**Selection among crystals of three elements by band gap**

Problem: which of 10 crystals of three elements has a band gap of 3.6 eV within 0.1 eV? The band gap is calculated one candidate at a time with HISS+SOC in the unnamed code. Structures: relaxed with r2SCAN+D3(BJ) prior to these calculations. Known mean atomic mass of the candidates:

| candidate | mean atomic mass (u) |
|---|---|
| SiGeS4 (I4_1/a) | 38.16 |
| WMo3Se8 (Imm2) | 91.95 |
| WMo3S8 (Imm2) | 60.68 |
| C4S3Cl4 (P-1) | 26.00 |
| ZrHfS4 (P-3m1) | 66.33 |
| Si3GeS8 (I-42m) | 34.45 |
| HfTiS4 (P-3m1) | 59.10 |
| HfSnS4 (P-3m1) | 70.91 |
| SiGe3S8 (I-42m) | 41.87 |
| C4S3Br4 (P-1) | 42.17 |

In earlier results for crystals of three elements, the band gap mostly falls as the mean atomic mass rises: a higher mean atomic mass goes with a smaller band gap. The candidates are chosen accordingly. SiGe3S8 is calculated first. Its band gap is 2.8 eV. The value is below the target, which calls for a lower mean atomic mass. C4S3Cl4, at 26.00 u, gives 3.6 eV. This is the crystal sought. The search is complete after two runs.